# Finding a target ionisation energy among films with (11-20) faces

We search 14 films with (11-20) faces for an ionisation energy of 5.42 eV, within 0.09 eV, running PW91 in GPAW on a single candidate at each step. A relaxation with PBEsol precedes these calculations and supplies the crystal structures.

From earlier calculations, the band gap of every candidate is already known:

```
candidate          crystal structure    film  band gap (eV)
ZnCdSe2(11-20)                  P3m1   8.3 Å            1.8
Ga2AsP(11-20)                    R3m   3.9 Å            1.8
GeTe(11-20)                      R3m   4.2 Å            0.4
BeO(11-20)                  wurtzite   5.4 Å            5.8
Zn2SeS(11-20)                    R3m   7.8 Å            2.2
Li2HCl(11-20)                   R-3m   8.3 Å            3.6
GaInBP3(11-20)                  P3m1   3.7 Å            1.7
SrCaF4(11-20)                   R-3m   7.9 Å            5.6
InAlSb2(11-20)                   R3m   9.0 Å            0.8
Al2AsP(11-20)                    R3m   5.9 Å            0.3
AlGaInSb3(11-20)                P3m1   4.4 Å            1.2
MgZnNF(11-20)                  P-6m2   5.3 Å            1.3
GaAlAs2(11-20)                   R3m  14.0 Å            0.8
MgTiNi2Bi2(11-20)                R3m   4.3 Å            0.3
```

For films with (11-20) faces, earlier results indicate that the band gap and the ionisation energy mostly rise together. The search therefore picks candidates by their band gap.

The search begins with Zn2SeS(11-20). Its ionisation energy comes out at 5.91 eV. This is too high, so the next candidate has a smaller band gap: AlGaInSb3(11-20), at 1.2 eV. It gives 4.96 eV. From a straight line through the two latest points, the target lies at a band gap of about 1.7 eV. Among the rest, GaInBP3(11-20) with 1.7 eV is closest. It returns 5.38 eV. That identifies the crystal in question, which ends the search after three runs.